To find the strain along [0001] under uniaxial stress at which Al5GaN6 (P31m) had a density of 3.82 g/cm³, within 0.01 g/cm³, a series of PBEsol calculations was run in VASP. Runs could be performed only at -4.5, -3, -1.5 and 0 %.

The first value obtained, at 0 %, was 3.76 g/cm³. The result up to this point had been too low. As stretching a crystal usually lowers its density, −1.5 % lay on the side that should correct this, and it gave 3.80 g/cm³. The result had moved towards the target but fell short, and the next run, at −3 %, gave 3.83 g/cm³. Since this fell within the tolerance, the search stopped after three runs. Interpolating between the runs, exactly 3.82 g/cm³ would have been reached at about −2.50 %.